The target is a density of 8.128 g/cm³ for Ta2O5 (Pmm2), with a tolerance of 0.009 g/cm³. We vary the strain along [010] under uniaxial stress and compute each setting with PBE in VASP. The setup permits runs at -1.6, -0.8, 0, +0.8 and +1.6 %. No intermediate or further settings enter the calculation.

Starting at 0 %, we find 8.215 g/cm³.
The current value is too high. Since stretching a crystal usually lowers its density, the search moves to +1.6 %, which gives 8.125 g/cm³.
With this result inside the tolerance around the target of 8.128 g/cm³, the search concludes after two runs.
An interpolation between the runs gives 8.128 g/cm³ at roughly +1.547 %.